To find where the lattice parameter c of TiAl (P4/mmm) comes to 4.073 Å, within 0.003 Å, we vary the share of Ti replaced by Zr and calculate each setting with r2SCAN in the unnamed plane-wave code. Each candidate setting must come from this list: 0, 6.25, 12.5 and 25 %.

We start at 12.5 % and obtain 4.086 Å. That is too high, and one run does not show which way to go, so we try 0 %. It gives 4.066 Å. A linear estimate from the last two results points to about 4.4 %. We run the closest setting, 6.25 %, and get 4.073 Å. This one is within the tolerance, and the search finishes.